Mean nearest-neighbour distance of SrAuSi3 (I4mm) as a function of biaxial strain in the (001) plane

Target: a mean nearest-neighbour distance of 2.637 Å for SrAuSi3 (I4mm), within 0.001 Å. Setting varied: biaxial strain in the (001) plane. Method: revPBE+D3(BJ) in GPAW. The data set covers 0, +0.75, +1.5 and +2.25 % and no other settings.

The first run, at 0 %, gives 2.632 Å.

So far the result is too low. We know that stretching a crystal usually moves its atoms apart. This points to +1.5 %, which gives 2.641 Å.

Drawing a straight line through the last two results puts the target near +0.83 %. The closest setting we can use is +0.75 %. The result is 2.637 Å.

The result is within the tolerance, so no further run is needed.

The following table gives every run in order.

| strain (%) | mean nearest-neighbour distance (Å) |
|---|---|
| 0 | 2.632 |
| 1.5 | 2.641 |
| 0.75 | 2.637 |